The aim was to identify which of 9 crystals of space group R3 had a band gap of 1.515 eV within 0.100 eV. Candidates were calculated one after the other with PBE in GPAW 26.7.0. Structural relaxation had been performed beforehand with PBEsol.

The following table contains the mean atomic mass of all candidates, which was known in advance.

| candidate | mean atomic mass (u) |
|---|---|
| LiV2HO6 | 20.6 |
| TaNbAg2O6 | 58.6 |
| Al4Pt3Ir | 110.7 |
| Co3PtSi4 | 60.5 |
| MnCdCu2Cl6 | 50.7 |
| MnBe3AgAu3 | 97.6 |
| AlGa4InSb6 | 95.9 |
| ZrZn2GeO6 | 39.1 |
| NaLiTaNbO6 | 40.0 |

Candidates were chosen according to earlier findings for crystals of space group R3, in which a higher mean atomic mass mostly accompanied a smaller band gap.

We began with LiV2HO6, which gave 2.222 eV.

Since the value exceeded the target, the next candidate was chosen with a higher mean atomic mass. The calculation for ZrZn2GeO6 (39.1 u) yielded 3.232 eV.

Against the expected tendency, ZrZn2GeO6 gave a value further from the target. The mean atomic mass was therefore not the only factor, and the search went on. To lower the result, we selected Co3PtSi4, whose mean atomic mass of 60.5 u was higher, and obtained 0.000 eV.

From a straight line through the two latest results, the target was expected near a mean atomic mass of 50.5 u. We therefore calculated MnCdCu2Cl6, with 50.7 u, and obtained 1.560 eV.

This crystal was accordingly the one sought, and no further candidates were examined after four runs.